# Selection of a crystal by band gap from crystals of four elements

We screen 9 crystals of four elements for a band gap of 1.66 eV, within 0.10 eV, calculating one candidate after another with PBE in PySCF 2.15.1. All structures had been relaxed with r2SCAN before these calculations.

Each candidate's mean atomic mass is already available, as listed below.

| candidate | structure | mean atomic mass (u) |
|---|---|---|
| LaSc2BiO6 | P4/mmm | 53 |
| HgPb2Te2Se | I4mm | 158 |
| LaYSc2O6 | P4/mmm | 41 |
| Pb4Te2SeS | Pmm2 | 149 |
| AlIn2SbP2 | P3m1 | 73 |
| Sr3ZrTi2O9 | P4/mmm | 40 |
| CdPb2Te2Se | I4mm | 143 |
| SiGeN2O | Cc | 29 |
| KLaTi2O6 | Fm-3m | 37 |

Earlier results for crystals of four elements show that those with a higher mean atomic mass mostly have a smaller band gap, which guides the choice. We start with Sr3ZrTi2O9, which gives 1.80 eV. Too high, so we move to a higher mean atomic mass: LaYSc2O6, with 41 u, gives 2.52 eV. The rule of thumb fails for LaYSc2O6, whose result moved away from the target. So the mean atomic mass alone does not determine the outcome. The search continues. Since the value exceeds the target, AlIn2SbP2 follows, with a higher mean atomic mass (73 u) and a result of 0.00 eV. By a straight line through the two latest results, the target lies near a mean atomic mass of 52 u. LaSc2BiO6, at 53 u, is nearest and gives 1.74 eV. The result meets the target of 1.66 eV within tolerance, and the search ends with this crystal after four runs.